## Searching among crystals that contain arsenic for a wanted minimum direct gap

I tried to identify which of 14 crystals that contain arsenic has a minimum direct gap matching 4.8 eV within 0.1 eV. For this I ran PBE calculations in Quantum ESPRESSO 7.5, one candidate at a time.

I started from earlier calculations of the formation energy, which I collected for all candidates in this table:

| candidate | formation energy (eV/atom) |
|---|---|
| Ga2InAsP2 (I-4m2) | −0.32 |
| TaAsO4 (Cmmm) | −1.93 |
| CuAsSe2 (R3m) | −0.02 |
| Al3Ga3Sb3As2P (P31m) | −0.27 |
| Al5Sb4As (Imm2) | −0.22 |
| Zn3As2O8 (C2/c) | −1.30 |
| Al4As3P (Amm2) | −0.52 |
| Al2SbAs (P-4m2) | −0.30 |
| Ga6AsP5 (Cm) | −0.28 |
| NaLiAs2F12 (R-3m) | −2.30 |
| In6AsP5 (P3m1) | −0.23 |
| AlGaSbAs (Cm) | −0.26 |
| Al2GaAs2P (I-4m2) | −0.48 |
| AlInAsP (Pmm2) | −0.38 |

For crystals that contain arsenic, earlier results suggest that the minimum direct gap is mostly smaller when the formation energy is higher. I used this rule to pick candidates.

1. I started with Zn3As2O8, which gave 2.4 eV.
2. Because the result was too low, I looked for a lower formation energy and chose NaLiAs2F12 at −2.30 eV/atom. I got 4.8 eV.

So this is the crystal I was searching for, and I stopped at this point.